Our task is to find the pressure at which Au3PtSn2Bi2 (P3m1) has a mean nearest-neighbour distance of 2.842 Å, within 0.001 Å. Calculations with PBE, run in VASP, will answer it. Only the settings 0, 0.5, 1 and 2 GPa are open to calculation, and no values in between can be tried.

At 1 GPa, the starting point, the result is 2.833 Å.

So far the value is too low. Physics gives a clear hint here: pressure usually brings the atoms closer together. Following that hint, we move to 0 GPa and obtain 2.842 Å.

This meets the tolerance, and no further runs are needed.